We search 8 crystals of space group P4mm that contain nitrogen for one whose bulk modulus equals 243.0 GPa within 7.0 GPa. Each candidate requires a calculation with PBEsol, carried out in VASP 6.6.1. Earlier calculations give the formation energy for each candidate, as shown below.

| candidate | formation energy (eV/atom) |
|---|---|
| BaTaNO2 | -2.4729 |
| CaNbNO2 | -2.3499 |
| Nb2Cr2CN | -0.6534 |
| CaTaNO2 | -2.4188 |
| YScIn2N4 | -0.8910 |
| SrTaNO2 | -2.4744 |
| Nb2W2CN | -0.6251 |
| Nb2Si2CN | -0.3754 |

For crystals of space group P4mm that contain nitrogen, earlier results indicate that a higher formation energy mostly goes with a higher bulk modulus, and the choice of candidates is guided by this. The calculation for BaTaNO2, the first candidate, yields 150.5 GPa. This is too low, so a crystal with a higher formation energy is chosen next: YScIn2N4, with a formation energy of -0.8910 eV/atom. It gives 179.0 GPa. The result falls short of the target. The next candidate therefore has a higher formation energy: Nb2Si2CN (-0.3754 eV/atom), which gives 239.9 GPa. With this value the target of 243.0 GPa is met within the tolerance, and this crystal is taken as the one sought.